Reaching a set volume per atom in LuY2ClO4 (P4/mmm) by varying the pressure

The question is which pressure gives LuY2ClO4 (P4/mmm) a volume per atom of 14.95 Å³, to within 0.09 Å³. I answered it with PET-OMAD-S calculations in UPET. Runs are only available at 0, 3, 6 and 9 GPa.

I started at 3 GPa and got 15.40 Å³. Pressure lowers the volume per atom. With the current value too high, that points to 6 GPa, and the run there gives 14.91 Å³. That is close enough, so the search stops after two runs. Interpolated, the exact value 14.95 Å³ falls at about 5.76 GPa.